# Adjusting share of I replaced by Br to reach a chosen formation energy in WAsI (Pm)

The question addressed is which share of I replaced by Br gives WAsI (Pm) a formation energy of -0.016 eV/atom to within 0.007 eV/atom. The answer comes from a series of rev-vdW-DF2 calculations in VASP. Calculations are limited to a fixed set of settings, namely 0, 25, 50, 75 and 100 %.

The search begins at 0 %, where the calculation gives 0.126 eV/atom. With the starting setting at the edge of what is available and its result above the target, the search can only proceed in one direction. It moves to 25 %, where the calculation returns 0.082 eV/atom. A straight line through the last two runs reaches the target at about 81 %. The nearest available setting is 75 %, which gives 0.024 eV/atom. The direction of the last step was right but its size was too small, so 100 % is tried next and gives -0.020 eV/atom. This result lies within the tolerance around the target of -0.016 eV/atom, so the search stops here after four runs. Interpolation between the runs gives about 97.7 % as the setting for exactly -0.016 eV/atom.

Taken together, the runs described in this section are summarised below in the order in which they were made.

```
share replaced (%),formation energy (eV/atom)
0,0.126
25,0.082
75,0.024
100,-0.020
```